Locating a wanted density among crystals that contain nitrogen

Among 9 crystals that contain nitrogen, the search is for a crystal with a density of 5.925 g/cm³, within 0.200 g/cm³, and the candidates are taken one by one and calculated with PET-MAD-S 1.6 using UPET. The mean atomic mass of each candidate is already known and is listed in the table below.

| candidate | structure | mean atomic mass (u) |
|---|---|---|
| Mg4ZrN4 | P-43m | 27.2 |
| Hf3TiN4 | I4/mmm | 79.9 |
| AlGaIn2N4 | P3m1 | 47.8 |
| Zr2CN | P-6m2 | 52.1 |
| Zr2CN | Imma | 52.1 |
| Ga3InAsN3 | P3m1 | 55.1 |
| TiAlCN | P3m1 | 25.2 |
| ZrNbN2 | Imma | 53.0 |
| AlIn2AsN2 | Cm | 59.9 |

Previous results for crystals that contain nitrogen suggest a common trend: where the mean atomic mass is higher, the density is mostly higher as well, and the search draws on this.

1. The search opens with ZrNbN2, for which the density comes to 7.667 g/cm³.
2. The result is too high, so a candidate with a lower mean atomic mass is needed, and AlGaIn2N4, at 47.8 u, gives 6.029 g/cm³.

This crystal thus meets the target of 5.925 g/cm³, which concludes the search.